Sought is a crystal among 12 crystals that contain carbon whose density lies within 0.2 g/cm³ of 6.7 g/cm³. Calculations use MACE-MPA-0 in MACE, one candidate after another.

Each candidate's mean atomic mass is listed here:

```
candidate	structure	mean atomic mass (u)
TiCrAlC	P-6m2	35
TiWC2	P-4m2	64
Sc3RhC4	Immm	36
Lu6ZnInC2	P4/mmm	125
TaNbVC2	R3m	70
Ta2CN	Pmmm	97
ZrNb3C4	Cmmm	52
Si4SnC3	Cm	33
GePb2C	P-4m2	125
HfNb2CN2	I4/mmm	67
Zr5TiV2C4N4	P2/m	44
Zr3VCN3	Amm2	47
```

Among crystals that contain carbon, a higher mean atomic mass has mostly gone with a higher density in earlier results, so the search uses this as a guide. First comes TiWC2. Its density is 8.4 g/cm³. The result lies above the target, so Zr5TiV2C4N4, whose mean atomic mass is lower at 44 u, is tried. It gives 6.5 g/cm³. This is the crystal that was looked for, so the search ends here.